Here the task is to tune the number of layers until the ionisation energy of MoS2 (P6_3/mmc) is 6.127 eV, within 0.030 eV. The runs are done with HSE06@PBE in GPAW 26.7.0. Before these calculations, all structures were relaxed with rVV10. You can only run the calculation at the following settings: 1, 2, 3 and 4 layers.

Starting at 4 layers, we obtain 5.523 eV. With 3 layers, the next run gives 5.570 eV. This is the only direction left, because the first run used the last setting at one end of the range and its value was too low.

The direction was right, the step too small. At 1 layer, further along, the result is 6.134 eV. This is within the tolerance, so the search ends here.